The question is at which biaxial strain in the (0001) plane the minimum optical phonon frequency of Si3N4 (P6_3/m) reaches 167 cm⁻¹, within 1 cm⁻¹. Calculations with r2SCAN in the unnamed plane-wave code answer it. Only the settings -2.4, -1.6, -0.8 and 0 % are available for runs.

Starting at 0 % gives a value of 185 cm⁻¹. The first setting tried was the outermost one available. The value it produced was too high. Only one direction is left open. The next run uses -0.8 % and returns 180 cm⁻¹. A straight line through the last two runs reaches the target at about -2.88 %. The nearest available setting is -2.4 %. It gives 166 cm⁻¹. The result matches the target of 167 cm⁻¹ within the tolerance. The search stops after three runs.

Table of runs, in order of calculation:

```
strain (%)  min. optical phonon at Γ (cm⁻¹)
0                                       185
-0.8                                    180
-2.4                                    166
```